This memo tracks a search over 17 crystals of three elements. Target minimum direct gap: 1.18 eV, within 0.20 eV. Runs use PBE0 in VASP, one crystal at a time. All geometries come from a prior relaxation with r2SCAN.

The mean atomic mass of each candidate is already known:

```
candidate         structure  mean atomic mass (u)
MgTiO3                 P4mm                 24.03
Ga2AsP                P-4m2                 61.34
Lu4Ti3O12               R-3                 54.50
K2SeBr6               Fm-3m                 70.73
GaIn5N6               P-4m2                 60.66
MgWS4                  P2/c                 56.06
CaHfO3     cubic perovskite                 53.31
MgHgSe2                 R3m                 95.71
CdSiO3                  R-3                 37.70
Si3SnO8                C2/m                 27.58
GeSnO4                 P312                 42.56
In3BiP2               I-4m2                102.56
MnCO3                  R-3c                 22.99
MgZn4S5                 R3m                 44.61
Mg5Se2S3                 Cm                 37.56
In7As6P                  R3                 91.73
Al5As3P2               Imm2                 42.16
```

Guide for the choice: among crystals of three elements, a higher mean atomic mass has mostly come with a smaller minimum direct gap in earlier results. Ga2AsP is calculated first and gives 2.67 eV. The result is above target. We move to a higher mean atomic mass and pick K2SeBr6 (70.73 u). Result: 3.44 eV. The run on K2SeBr6 did not follow the mean atomic mass trend. The result moved away from the target. The search goes on. To bring the value down I take In3BiP2, whose mean atomic mass of 102.56 u is higher. It yields 0.26 eV. The last two results, on a straight line, point to a mean atomic mass of about 93.35 u. In7As6P (91.73 u) is nearest and gives 1.19 eV. The target was 1.18 eV. This crystal meets it, so the search stops.